Using VASP 6.6.1 with PBEsol, we determined which biaxial strain in the (001) plane brings the density of MnFe2Co2Ni7 (Amm2) to 9.47 g/cm³, allowing a deviation of 0.02 g/cm³. Runs are available at -3.6, -2.4, -1.2 and 0 % and at no other settings.

At 0 %, the calculated value is 9.04 g/cm³. Given that stretching a crystal usually lowers its density, and that the value found so far is too low, the search continues at −1.2 %. The result there is 9.20 g/cm³. The last two values, joined by a straight line, point to about −3.2 %. Since −3.6 % is the closest available setting, it was used next and gives 9.48 g/cm³. With 9.48 g/cm³ at −3.6 %, the target of 9.47 g/cm³ is reached. The search took three runs.

For completeness, the calculations are collected in the following table in chronological order.

```
strain (%)  density (g/cm³)
0                      9.04
−1.2                   9.20
−3.6                   9.48
```